The biaxial strain in the (100) plane that gives Mg2AlCuSe4 (I-42m) a chosen band gap

At which biaxial strain in the (100) plane does Mg2AlCuSe4 (I-42m) have a band gap of 1.405 eV, to within 0.007 eV? We address this with SOGGA calculations in VASP. Runs were possible only at the settings -3, -1.5, 0, +1.5 and +3 %.

Run one is at 0 %, with a result of 1.382 eV.

The result is below the target. With only one point, the direction is unknown. A run at +1.5 % gives 1.353 eV.

A straight line through the last two runs reaches the target at about -1.2 %. The nearest available setting is -1.5 %. It gives 1.407 eV.

The result falls within the tolerance. In total, the search took three runs.